For ZnSe (rock salt), the volume per atom was sought at which the pressure equalled −3.0 GPa to within 0.2 GPa. The pressure was calculated with r2SCAN using the unnamed code. No settings other than 15.773, 17.276, 19.365 and 19.529 Å³ could be used for the runs.

The search began at 17.276 Å³, where the result was 8.1 GPa. The current value was too high, and because a smaller volume means a higher pressure, the search turned to the side this implied. At 19.365 Å³ the result was −2.3 GPa.

From a linear estimate based on the last two runs, the target was expected at about 19.51 Å³. The next run, at 19.529 Å³, gave −2.9 GPa. The value was within the tolerance, so the search concluded after three runs.